We look for the biaxial strain in the (001) plane at which the minimum direct gap of SnPb4Te3S2 (C2/m) reaches 0.449 eV within 0.006 eV, and answer this with HSE06 calculations in VASP 6.6.1. A relaxation with PBEsol provides the crystal structures used here. Calculations are possible at -0.5, 0, +0.5 and +1 % and at no intermediate or further settings.

Our first run uses 0 % and returns 0.409 eV. This lies below the target, and a single run does not show which way to go, so we make a second run at −0.5 %, which gives 0.361 eV. From a linear estimate through the last two runs, the target lies at about +0.42 %. The closest setting we can use is +0.5 %, which gives 0.450 eV. This lies within the tolerance of the target, so the search ends.